Ca4Bi2O (I4/mmm): strain along [001] under uniaxial stress required for a target density

The aim is the strain along [001] under uniaxial stress that brings the density of Ca4Bi2O (I4/mmm) to 5.438 g/cm³, within 0.010 g/cm³. Calculations with PBEsol in VASP answer this. Runs exist for -3, -1.5, 0, +1.5 and +3 % and for no other setting.

Starting at +3 %, the result is 5.366 g/cm³. Because stretching a crystal usually lowers its density, a value that is too low calls for 0 %. This gives 5.463 g/cm³. The target lies between the results at 0 % and +3 %, so the next run is at +1.5 %, between them. It gives 5.415 g/cm³. The search ends without a match: 0 % and +1.5 % are adjacent settings whose results bracket 5.438 g/cm³, but both lie outside the tolerance. +1.5 % comes closest, at 5.415 g/cm³, and a straight line between the two results meets the target near +0.8 %.